For La2Al6AuPt (Cm), we search for the pressure at which the lattice parameter c equals 8.69 Å within 0.01 Å. All runs use PBEsol in GPAW 26.7.0. The set of possible settings consists of 0, 1, 2 and 4 GPa and nothing in between.

We start at 2 GPa and obtain 8.63 Å. The current result is too low. We use the fact that pressure usually shortens the lattice parameters and choose 0 GPa as the next setting. This run gives 8.69 Å. With this run the target 8.69 Å is met within the tolerance. The search is complete after two runs.